PBEsol calculations in VASP 6.6.1, one candidate at a time, are used to find which of 14 crystals with the rock-salt structure reaches an effective hole mass of 0.403 mₑ within 0.060 mₑ. Previously calculated band gaps of the candidates are given below.

| candidate | band gap (eV) |
|---|---|
| TlF | 1.819 |
| BaO | 1.858 |
| MgO | 4.650 |
| RbH | 2.692 |
| SrO | 3.152 |
| AgCl | 0.722 |
| InF | 0.656 |
| CaTe | 1.351 |
| PbTe | 0.649 |
| CsF | 5.361 |
| KCl | 5.091 |
| KH | 3.248 |
| LiH | 2.724 |
| SrS | 2.279 |

Earlier results show that crystals with the rock-salt structure with a larger band gap mostly have a larger effective hole mass. The selection follows this trend. The first candidate, SrO, gives 0.805 mₑ. The value is too high. BaO, with a smaller band gap (1.858 eV), gives 0.962 mₑ. Against the rule of thumb, the value for BaO moved away from the target. The band gap is therefore only a partial guide, and the search proceeds. Since the value lies above the target, we turn to PbTe, whose band gap is smaller at 0.649 eV. It gives 0.100 mₑ. Joining the last two results by a straight line gives a band gap of about 1.074 eV for the target. CaTe, with 1.351 eV, is nearest and gives 0.304 mₑ. The linear estimate is a band gap of about 1.692 eV. TlF, whose band gap is 1.819 eV, comes nearest and gives 0.436 mₑ. This crystal fulfils the requirement, and the search is complete after five runs.